## Ionisation energy among films that contain zinc

Out of 13 films that contain zinc, we want the one with an ionisation energy of 6.121 eV, within 0.040 eV. Calculations use PBEsol in VASP and treat one candidate at a time. Keep in mind that the geometries come from a PBE relaxation carried out beforehand. Previous calculations have already given the band gap of all candidates, summarised below.

| candidate | crystal structure | film | band gap (eV) |
|---|---|---|---|
| Zn3Te2S(100) | I-4m2 | 6.3 Å | 1.3 |
| Zn4CdTe5(100) | I-4m2 | 6.6 Å | 1.5 |
| MgZnSe2(11-20) | P3m1 | 8.3 Å | 2.3 |
| ZnCd2SeS2(11-20) | P3m1 | 8.3 Å | 1.6 |
| ZnCdSeS(11-20) | P3m1 | 6.1 Å | 2.0 |
| Zn3TeSeS(11-20) | P3m1 | 8.2 Å | 1.7 |
| Zn5TeS4(100) | I-4m2 | 7.9 Å | 1.3 |
| ZnHg4Se5(11-20) | R3m | 8.7 Å | 0.7 |
| ZnSe(10-10) | wurtzite | 10.5 Å | 1.6 |
| MgZn3O4(10-10) | – | 11 Å, Mg at the surface | 1.2 |
| CdZnS2(11-20) | R3m | 4.0 Å | 2.4 |
| MgZnCdO3(11-20) | P3m1 | 10.1 Å | 1.0 |
| Mg3ZnO4(11-20) | R-3m | 7.6 Å | 1.3 |

Previous results for films that contain zinc indicate that the ionisation energy is mostly higher when the band gap is larger. That helps us choose among the candidates.

Starting with MgZnSe2(11-20), we find an ionisation energy of 6.066 eV. The result is below target, so CdZnS2(11-20), with a larger band gap of 2.4 eV, is next. It gives 6.124 eV. We have found the crystal we were looking for, after two runs.